## Selecting from crystals that contain cobalt a crystal of given longitudinal speed of sound

We seek, among 10 crystals that contain cobalt, a crystal with a longitudinal speed of sound of 4.24 km/s to within 0.03 km/s. Each candidate is calculated in turn with EAM, using LAMMPS.

Earlier calculations provide the volume per atom for every candidate, as collected below.

```
candidate   structure  volume per atom (Å³)
CoNi2Pt2         Imm2                  12.4
Co2NiCu4Pt       P4mm                  11.8
Co2CuAg           R3m                  13.1
CoCu2Ag          C2/m                  13.3
Fe4CoNi4Pt         Pm                  11.4
CoNiPt           P2/m                  12.0
Fe2CoNi        P4/mmm                  11.5
Co3Cu           P-6m2                  11.3
Fe2CoNi        I4/mmm                  11.4
Co2NiAg          P4mm                  12.8
```

Earlier results for crystals that contain cobalt show that those with a larger volume per atom mostly have a lower longitudinal speed of sound. This guides the choice among the candidates.

We begin with Co2CuAg, for which the calculation gives 4.60 km/s. This is too high, so a crystal with a larger volume per atom comes next: CoCu2Ag, whose volume per atom is 13.3 Å³. It gives 4.24 km/s. That agrees with 4.24 km/s within the tolerance, so this crystal is the one we were looking for.